The task is to locate the pressure at which Ga3Sb2P (P3m1) reaches a volume per atom of 24.01 Å³, with a tolerance of 0.08 Å³. Calculations were done with r2SCAN+D3(BJ) in GPAW 26.7.0. Runs are available only at 0, 1.5, 3 and 4.5 GPa.

Starting at 0 GPa yields 25.50 Å³.

At this stage the value is too high. Given that pressure lowers the volume per atom, 3 GPa is the setting to try. It returns 24.45 Å³.

On a linear estimate the target lies at about 4.3 GPa. Running at the nearest available setting, 4.5 GPa, yields 24.00 Å³.

That is within tolerance of the target, so the search stops here.